### Locating the biaxial strain in the (001) plane at which Si2GeSn (Pmm2) attains a given maximum zone-centre phonon frequency without LO shift

To establish the biaxial strain in the (001) plane that gives Si2GeSn (Pmm2) a maximum zone-centre phonon frequency without LO shift of 433.70 cm⁻¹ (tolerance 1.00 cm⁻¹), a series of LDA calculations was performed with VASP. Runs are available at 0, +1, +2 and +3 % and at no other settings.

We began at 0 %, which yielded 451.58 cm⁻¹.
An extreme setting was used for the first run, and its value exceeded the target. The remaining candidates therefore all lay to one side of it. Moving to +2 % gave 433.27 cm⁻¹.
With this value inside the tolerance, the search was concluded.